Among 10 films that contain germanium, we look for a band gap of 3.757 eV within 0.200 eV. Candidates are run one after another, with r2SCAN in VASP.

The table lists the mean nearest-neighbour distance of each candidate from earlier calculations.

| candidate | crystal structure | film | mean nearest-neighbour distance (Å) |
|---|---|---|---|
| ZrGeO4(101) | I4_1/a | 4.4 Å | 1.796 |
| ZrTiSi3Ge(100) | C2 | 4.3 Å | 2.484 |
| PtGe2(001) | Pnnm | 7.3 Å | 2.460 |
| Al2Ge2O7(001) | C2/c | 13.7 Å | 1.742 |
| GeO2(100) | rutile | 8.9 Å | 1.848 |
| MgGeP2(110) | I-42d | 6.1 Å | 2.327 |
| Na6ZnGe2(010) | C2/m | 10.4 Å | 2.763 |
| Ge6TeSe5(010) | Cm | 17.8 Å | 2.547 |
| TiPdGe(10-10) | P-62m | 13.2 Å | 2.547 |
| PdPtSiGe(100) | Pmn2_1 | 3.6 Å | 2.417 |

We use a trend from earlier results for films that contain germanium: where the mean nearest-neighbour distance is larger, the band gap is mostly smaller.

We start with PdPtSiGe(100), which gives 0.000 eV. This is too low, so we pick a crystal with a smaller mean nearest-neighbour distance: Al2Ge2O7(001), at 1.742 Å. It gives 4.124 eV. Fitting a straight line to the last two results points to about 1.802 Å in mean nearest-neighbour distance. Among those left, ZrGeO4(101) is nearest with 1.796 Å. Its result is 3.788 eV. That matches 3.757 eV. The search ends after three runs.